At what pressure would the lattice parameter a of NiSe (NiAs type) reach 3.649 Å, within 0.004 Å? Calculations with PET-OMat-S in UPET 0.3.1 were used to find out. Only a fixed set of settings was available for the simulations: 0, 2.5, 5 and 7.5 GPa.

Starting at 0 GPa, the calculation returned 3.699 Å. The value so far was too high. Since pressure usually shortens the lattice parameters, the next run used 2.5 GPa, which gave 3.673 Å. The last two runs, joined by a straight line, pointed to roughly 4.8 GPa. At 5 GPa, the closest setting on offer, the result was 3.650 Å. The value was within the tolerance of the target, which ended the search after three runs.

All of these runs are collected in the following table, in the order they were carried out.

```
pressure (GPa),a (Å)
0,3.699
2.5,3.673
5,3.650
```